## A crystal with a chosen density of states near the Fermi level among films that contain tungsten

Target: a density of states near the Fermi level of 0.59 states/eV per atom, within 0.02 states/eV per atom. The candidates are 11 films that contain tungsten. Their density of states near the Fermi level is calculated one by one with PBE in Quantum ESPRESSO.

Earlier calculations supply the mean nearest-neighbour distance. The table gives it for every candidate.

| candidate | crystal structure | film | mean nearest-neighbour distance (Å) |
|---|---|---|---|
| WP2(010) | Cmc2_1 | 11.2 Å | 2.29 |
| WMoC2(10-10) | P-3m1 | 10.1 Å | 2.15 |
| W4Mo(010) | Fmmm | 6.8 Å | 2.69 |
| WSi2(101) | I4/mmm | 9.0 Å | 2.57 |
| W3SiGe5(010) | Fmm2 | 7.1 Å | 2.57 |
| HfCo2WSi2(010) | Pmc2_1 | 21.2 Å | 2.40 |
| TaWO4(010) | Cmmm | 3.6 Å | 1.98 |
| NbWSi4(010) | Cmmm | 16.1 Å | 2.59 |
| WMo2(001) | Fmmm | 13.4 Å | 2.69 |
| TaPtWSi2Ge(100) | – | 8 Å, Pt at the surface | 2.64 |
| W2MoSi5Ge(010) | Cm | 4.6 Å | 2.55 |

Among films that contain tungsten, a larger mean nearest-neighbour distance mostly goes with a higher density of states near the Fermi level. Earlier results show this. The choice of candidate follows from it.

A first calculation for W4Mo(010) gives 0.94 states/eV per atom. The result is above the target. So a crystal with a smaller mean nearest-neighbour distance comes next: WP2(010), at 2.29 Å. It yields 0.38 states/eV per atom. Linear estimate: the target lies at a mean nearest-neighbour distance of about 2.44 Å. Among those left, HfCo2WSi2(010) is closest, with 2.40 Å. It gives 0.58 states/eV per atom. This crystal is the one sought. The search ends.